At which pressure does the density of Cu6RhIr (P-6m2) reach 11.536 g/cm³, within 0.030 g/cm³? I answer this with PBE calculations in VASP 6.6.1. In this workflow I am limited to the settings 0, 4, 8 and 12 GPa.

At 0 GPa, the first calculation yields 11.070 g/cm³. The value so far is too low. Since pressure raises the density, I moved to 4 GPa, which gave 11.319 g/cm³. A linear estimate from the last two runs puts the target near 7.5 GPa, so I run at 8 GPa, the closest setting available. It gives 11.547 g/cm³. This result is close enough to the target of 11.536 g/cm³, and I end the search after three runs.